### Screening films that contain sulfur for a chosen electron affinity

Goal: find, among 14 films that contain sulfur, one with an electron affinity of 3.2 eV (±0.1 eV). Each candidate is calculated in turn with PBEsol in Quantum ESPRESSO.

Here are the candidates with their band gap, taken from earlier calculations:

```
candidate        crystal structure                     film  band gap (eV)
Na2AgH3S3(100)                   –  11 Å, Ag at the surface           1.67
ZnHgSeS(11-20)                 R3m                    8.1 Å           1.18
Pb3TeSeS(11-20)               P3m1                   10.9 Å           0.59
CdHgS2(11-20)                 P3m1                    8.3 Å           1.33
AgPS3(010)                    C2/m                   10.1 Å           1.45
InCd2CuS4(100)               I-42m                   11.3 Å           0.82
CdS(10-10)               NiAs type                    9.9 Å           0.67
Zn2SeS(100)                 Pmn2_1                    3.9 Å           2.95
Zr2HfS6(0001)                P-3m1                    8.7 Å           0.39
ZnCdSeS(11-20)                P3m1                    6.0 Å           2.06
Rb2S3(100)                  Cmc2_1                   11.0 Å           1.38
Ge5Te2Se2S(010)                 Cm                    4.0 Å           0.88
TlBiS2(11-20)                 R-3m                    8.2 Å           1.36
Cs2S3(100)                  Cmc2_1                   11.4 Å           1.47
```

For films that contain sulfur, previous calculations show band gap and electron affinity mostly moving in opposite directions: a larger band gap, a smaller electron affinity. The choice follows from that.

1. The first candidate is TlBiS2(11-20), with an electron affinity of 3.4 eV.
2. Too high. A larger band gap should help, so Cs2S3(100) (1.47 eV) comes next and yields 2.8 eV.
3. Fell short. Next, Rb2S3(100), whose band gap is smaller at 1.38 eV, gives 3.1 eV.

That is the one, so no further candidates need to be checked.